Search among 14 crystals that contain lithium for one with a minimum direct gap of 3.427 eV, with a tolerance of 0.300 eV. The minimum direct gap of each candidate is calculated in turn, with GLLB-SC in GPAW 26.7.0. No relaxation was part of these runs. The structures had already been relaxed with PBEsol. Candidates and their known mean atomic mass:

```
candidate      structure  mean atomic mass (u)
LiO             P6_3/mmc                 11.47
LiZnP       half-Heusler                 34.43
Li2WO4            spinel                 37.39
Li2BeSiO4         C222_1                 14.37
LiCoSe2             R-3m                 55.95
LiMgBi      half-Heusler                 80.08
LiC                 Immm                  9.48
LiAgP2S6              C2                 36.91
Li2NbAsO6             R3                 27.77
Li2Te       antifluorite                 47.16
LiAg2BrCl2          P3m1                 62.25
LiCNO                R3m                 12.24
KLiS              P4/nmm                 26.03
Li2ZrN2            P-3m1                 26.62
```

Within crystals that contain lithium, earlier results mostly pair a higher mean atomic mass with a smaller minimum direct gap. The selection follows this. The search starts with LiMgBi, whose minimum direct gap comes out at 1.482 eV. Since this falls short, a candidate with a lower mean atomic mass is chosen: LiAg2BrCl2 (62.25 u), which returns 3.634 eV. Close enough to 3.427 eV. This crystal is the one, found after two runs.